Finding the biaxial strain in its plane at which WSe2 (single layer) reaches a wanted electron affinity

Here I determine the biaxial strain in its plane at which WSe2 (single layer) reaches an electron affinity of 3.76 eV, within 0.01 eV, by calculation with HSE03 in VASP. I took the crystal structures from earlier relaxations with r2SCAN. Only the following settings can be computed: -0.5, 0, +0.5 and +1 %.

At 0 % I obtain 3.58 eV.

Since the result is too low and a single run shows no direction, I add a run at +1 %. It yields 3.76 eV.

I am now within the tolerance of the target and stop after two runs.